## Locating a target work function among films that contain silicon

A work function of 4.79 eV, to within 0.07 eV, is the aim of a search among 13 films that contain silicon. Candidates are calculated one at a time with r2SCAN in the unnamed code.

Earlier calculations give the following values of the mean nearest-neighbour distance for the candidates.

| candidate | crystal structure | film | mean nearest-neighbour distance (Å) |
|---|---|---|---|
| SiSn2C(11-20) | R3m | 5.8 Å | 2.11 |
| LiCo2CuSi4(010) | – | 11 Å, Li at the surface | 2.31 |
| TiRu2Si(110) | Heusler | 10.5 Å | 2.54 |
| BaSi2(10-11) | P6/mmm | 14.5 Å | 2.71 |
| SiC(11-20) | R3m | 4.6 Å | 1.71 |
| VCoSi(010) | Pnma | 7.0 Å | 2.27 |
| HfTiSi4(110) | F222 | 8.5 Å | 2.51 |
| TaWSi4(010) | Cmmm | 11.9 Å | 2.56 |
| PtSi(001) | Pnma | 5.9 Å | 2.45 |
| CoNiSi4(10-10) | R-3m | 6.5 Å | 2.27 |
| ZrTi2TaSi4(100) | – | 10 Å, Ta at the surface | 2.55 |
| HfCo2Si2(100) | I4/mmm | 3.7 Å | 2.30 |
| NiPdSi2(010) | Pmc2_1 | 5.9 Å | 2.33 |

Earlier results for films that contain silicon show that a larger mean nearest-neighbour distance mostly goes with a smaller work function. This is used to guide the choice.

The first candidate is LiCo2CuSi4(010), for which a work function of 2.41 eV is obtained.

The value lies below the target. The next candidate, SiC(11-20), has a smaller mean nearest-neighbour distance (1.71 Å) and yields 5.11 eV.

As the value is too high, VCoSi(010) is calculated next, its mean nearest-neighbour distance being larger at 2.27 Å. The result is 4.79 eV.

This crystal matches the target of 4.79 eV, and the search is stopped.